### Setting the volume per atom of TiTaMo4 (P2/m) by varying the biaxial strain in the (001) plane

The volume per atom of TiTaMo4 (P2/m) depends on the biaxial strain in the (001) plane. Runs with PBE in VASP 6.6.1 are used to find where it comes to 16.027 Å³, within 0.020 Å³. Runs can only be done at -1.5, -0.75, 0, +0.75 and +1.5 %. Nothing in between is available.

Starting at 0 %, the calculation returns 16.182 Å³. The value so far is too high. Since stretching a crystal usually gives it more volume, the next run moves to −1.5 %, which gives 15.961 Å³. A straight line through the two latest runs crosses the target at about −1.05 %. The run at −0.75 %, nearest to this, gives 16.068 Å³. The search ends without a setting inside the tolerance. 16.027 Å³ falls between the results for −1.5 % and −0.75 %. Closest: −0.75 %, with 16.068 Å³. Interpolating linearly between the two gives roughly −1.04 %.

The table lists all runs described above, in the order in which they were made.

```
strain (%)  volume per atom (Å³)
0                         16.182
−1.5                      15.961
−0.75                     16.068
```